The question is which of 10 crystals that contain zinc has a longitudinal speed of sound of 4.03 km/s. A tolerance of 0.10 km/s is allowed. Each candidate is calculated one at a time with PBE in the unnamed code. Below, each candidate appears with its known mean atomic mass.

```
candidate     structure  mean atomic mass (u)
Mg2Zn3Te3Se2        R3m                 78.55
ZnAl2Se4            I-4                 62.18
Mg3Zn3N4           P2/m                 32.51
Zn2Cd4TeS5         P3m1                 72.36
Zn3Cd3Se5S         P3m1                 80.02
Zn4SiGe3N8           P1                 38.72
Li4Zn4AsP3        P-43m                 38.09
ZnNiSe2            R-3m                 70.50
Zn2GeSnO6            R3                 41.81
ZnGaCu2          P4/mmm                 65.55
```

Earlier results for crystals that contain zinc show a pattern. Those with a higher mean atomic mass mostly have a lower longitudinal speed of sound. This guides the choice. The first candidate is Zn2GeSnO6. Its longitudinal speed of sound comes out as 6.70 km/s. The result lies above the target. So we move to a higher mean atomic mass. Zn3Cd3Se5S, with 80.02 u, gives 3.86 km/s. The linear estimate from the last two results is a mean atomic mass of about 77.73 u. The closest remaining candidate is Mg2Zn3Te3Se2, with 78.55 u. Its result is 3.87 km/s. The value is too low. We choose ZnNiSe2, whose mean atomic mass is lower, at 70.50 u. It returns 4.29 km/s. The last two results define a straight line. It reaches the target at a mean atomic mass of roughly 75.48 u. The nearest candidate left is Zn2Cd4TeS5, at 72.36 u, which gives 4.10 km/s. This crystal meets the target of 4.03 km/s. The search stops here.